I am looking for a crystal among 12 crystals that contain thallium whose maximum zone-centre phonon frequency without LO shift is 872.68 cm⁻¹, within 30.00 cm⁻¹. Each candidate is calculated in turn with PBEsol in the unnamed code.

Earlier calculations already give the mean nearest-neighbour distance for every candidate. These values are collected in the following table.

| candidate | structure | mean nearest-neighbour distance (Å) |
|---|---|---|
| RbTlTe2 | P6_3/mmc | 3.2102 |
| RbTlTe | Pnma | 3.3069 |
| Tl2CuAgTe4 | I-4 | 2.6554 |
| Tl3SbSe3 | R3m | 2.8149 |
| NaTlPb2I6 | P4/mmm | 3.3406 |
| KTlTe | Pnma | 3.2609 |
| TlHgTe | Pnma | 3.1211 |
| NbTlO3 | Pbcm | 1.9740 |
| In2TlP3 | P3m1 | 2.5543 |
| KTl2AsO4 | I-42m | 2.0872 |
| TlPbI3 | Cmcm | 3.2330 |
| TlBiO3 | Pbcm | 2.1187 |

For crystals that contain thallium, those whose mean nearest-neighbour distance is larger have mostly had a maximum zone-centre phonon frequency without LO shift that is lower, according to earlier results. That guides which candidate comes next.

The first candidate is KTl2AsO4, and its maximum zone-centre phonon frequency without LO shift comes out as 747.15 cm⁻¹.

Too low, so I pick NbTlO3, whose mean nearest-neighbour distance is smaller at 1.9740 Å. Its result is 892.90 cm⁻¹.

That matches the target of 872.68 cm⁻¹, and the search stops after two runs.